Which of the crystals of four elements meets the longitudinal speed of sound requirement

Which of 12 crystals of four elements has a longitudinal speed of sound of 6.35 km/s, within 0.10 km/s? To answer this, the longitudinal speed of sound is calculated with PET-MAD-S 1.6 in UPET for one candidate after another.

The known mean atomic mass of all candidates is listed below.

```
candidate    structure  mean atomic mass (u)
Ga2Cu2Te3S          C2                    85
Mg3Cd5SeS7         R3m                    59
AlGaAsN             Pc                    46
Be4HgSe4S         Imm2                    58
ZrMoSiC            R3m                    57
Nb5MoAs3C3        P3m1                    68
Al6SbAs3P2          Cm                    48
Sr4AlIn3Sn4       P3m1                   100
TiNbSi2Ge2        F222                    57
Na2InBr2Cl        P3m1                    59
Zr2HfTiN4         Imm2                    58
AgAuPd6Sn4       P-3m1                   118
```

For crystals of four elements, earlier results indicate that the longitudinal speed of sound is mostly lower where the mean atomic mass is higher. The choice of candidates follows this trend.

The first candidate is Zr2HfTiN4, and its longitudinal speed of sound comes out at 7.38 km/s.

The result is above the target. We therefore move to a crystal with a higher mean atomic mass, namely Nb5MoAs3C3 (68 u), which gives 6.36 km/s.

This crystal meets the requirement, and the search ends here.